## A search by Fermi velocity among crystals of space group P-6m2

Among 10 crystals of space group P-6m2, we look for one that reaches a Fermi velocity of 7.9 ×10⁵ m/s, within 0.2 ×10⁵ m/s, calculating each candidate with vdW-DF-cx in SIESTA. The table below lists the volume per atom of every candidate, taken from earlier calculations.

```
candidate	volume per atom (Å³)
Ni2PI	16.8
ZnSnN2	15.0
AlAsPN	16.8
Pd2SnBi	21.6
MgCuO2	11.1
Cu2SnSb	19.3
BSbN2	12.3
ZnSiN2	11.6
InCo2Sb	17.0
ZnGeN2	13.0
```

Earlier results for crystals of space group P-6m2 show that those with a larger volume per atom mostly have a higher Fermi velocity, and this guides the choice of the next candidate. The first candidate, ZnGeN2, gives 3.1 ×10⁵ m/s. This is too low, so the next candidate has a larger volume per atom: Pd2SnBi, with 21.6 Å³. It gives 7.8 ×10⁵ m/s. So the search ends here, with the crystal it looks for.